The question is which of 10 crystals of space group Pm reaches an effective hole mass of 0.54 mₑ, within 0.07 mₑ. Candidates are calculated one after another using r2SCAN in VASP.

Known band gap of the candidates, taken from earlier calculations:

| candidate | band gap (eV) |
|---|---|
| AlGaInBP4 | 0.9 |
| Y3GaN4 | 1.5 |
| MgCdSn2O4 | 0.8 |
| ZnCd4HgTe6 | 0.8 |
| YSc4In3N8 | 1.4 |
| AlInB2N4 | 1.3 |
| Bi5Sb3S12 | 1.5 |
| La3Y3Nb2O14 | 3.4 |
| Sc2AlGa4InAs8 | 0.8 |
| Al2GaIn3As6 | 0.7 |

Among crystals of space group Pm, a larger band gap has mostly gone with a larger effective hole mass in earlier results, so that guides which candidate to try.

Starting with ZnCd4HgTe6: 0.17 mₑ. Since the value is too low, AlInB2N4 is tried next for its larger band gap of 1.3 eV. It gives 0.64 mₑ. That is too high, so the next candidate should have a smaller band gap: AlGaInBP4, with 0.9 eV, which gives 0.27 mₑ. Ending the search here. From the results so far and the guiding rule, the wanted crystal should have its band gap between 0.9 eV and 1.3 eV. No candidate left untried falls between these values. Closest so far: AlInB2N4 at 0.64 mₑ.